A target effective hole mass among crystals of three elements

This section seeks, among 13 crystals of three elements, one whose effective hole mass is 1.44 mₑ within 0.10 mₑ. Each candidate is calculated in turn with rev-vdW-DF2 in CP2K 2026.2. Before these calculations, all structures were relaxed with r2SCAN. Earlier calculations give the minimum direct gap of each candidate, as listed below.

| candidate | structure | minimum direct gap (eV) |
|---|---|---|
| ZrGeTe4 | Cmc2_1 | 0.48 |
| Ta3NbN4 | C2 | 0.79 |
| NaAsF4 | R-3m | 4.01 |
| Na3BN2 | P2_1/c | 1.84 |
| GeSnC2 | Cm | 2.19 |
| BaSnS2 | P2_1/c | 1.80 |
| Ga7As6P | R3m | 0.44 |
| Si3SnO8 | P2/m | 3.03 |
| Sc2H2C | I-4m2 | 1.52 |
| Na2MoO4 | spinel | 4.48 |
| Al7Sb3P4 | R3m | 0.42 |
| Zn3Te2Se | P3m1 | 0.42 |
| HfGeTe4 | Cmc2_1 | 0.51 |

Among crystals of three elements, a larger minimum direct gap has mostly gone with a larger effective hole mass in earlier results, and the choice of candidates follows this.

1. Starting with Na2MoO4, the calculation gives 6.03 mₑ.
2. Next comes Ta3NbN4, chosen for its smaller minimum direct gap of 0.79 eV because the last result was too high, and it yields 0.18 mₑ.
3. A straight line through the last two results puts the target at a minimum direct gap of about 1.58 eV. Of the candidates left, Sc2H2C comes nearest at 1.52 eV, and it gives 0.61 mₑ.
4. From a straight line through the last two points, a minimum direct gap of about 2.93 eV should meet the target. The nearest candidate left is Si3SnO8, at 3.03 eV, giving 1.41 mₑ.

Here the tolerance is met, and this crystal is the one that was looked for.